Question: which of 12 crystals that contain nitrogen reaches an elastic constant C44 of 160 GPa, to within 6 GPa? Candidates are run one after another with PET-MAD-S 1.6 in UPET. From earlier calculations, the candidates have the following values of formation energy:

```
candidate           formation energy (eV/atom)
W2MoN3 (P-62c)                         -0.2715
SrHgN (P4_2/mmc)                       -0.1865
YAl2GaN4 (P-42m)                       -1.2325
Hf2NbVN4 (P-6m2)                       -1.5749
CsMg4AsN2 (P4/mmm)                     -0.5842
HfTiN2 (P4/nmm)                        -1.9414
ZrHf3N4 (R-3m)                         -1.9312
ZrHfNb2N4 (P-6m2)                      -1.6541
TaVCN (P4/mmm)                         -0.8876
ZnCd2N2 (I4/mmm)                        0.2920
Hf3CuN4 (Pm-3m)                        -1.4676
Hg2NF (R3m)                             0.1056
```

Among crystals that contain nitrogen, a higher formation energy has mostly gone with a lower elastic constant C44 in earlier results, and the search uses that as a guide. The first candidate is Hf3CuN4, with an elastic constant C44 of 128 GPa. The result is below the target, so the next candidate should have a lower formation energy. ZrHf3N4, with -1.9312 eV/atom, comes out at 176 GPa. Drawing a straight line through the last two points, the target should sit near a formation energy of -1.7767 eV/atom. ZrHfNb2N4 is nearest among those left, with -1.6541 eV/atom, and comes out at 163 GPa. This is the crystal the search was after, found after three runs.